Finding the share of Mo replaced by W that gives TaMoN2 (P-6) the wanted volume per atom

To find the share of Mo replaced by W for which the volume per atom of TaMoN2 (P-6) equals 11.023 Å³ within 0.004 Å³, we run a series of PBEsol calculations in Quantum ESPRESSO 7.5. Runs are only possible at the following settings: 0, 33.3, 66.7 and 100 %.

Our first run is at 0 % and gives 10.935 Å³. With the first run already at an end of the range and its value too low, there was just one direction left to go. Moving that way to 33.3 % gave 10.967 Å³.

A straight line through the last two runs reaches the target at about 92 %. The nearest available setting is 100 %, which gives 11.022 Å³. The result falls within the tolerance, which completes the search in three runs.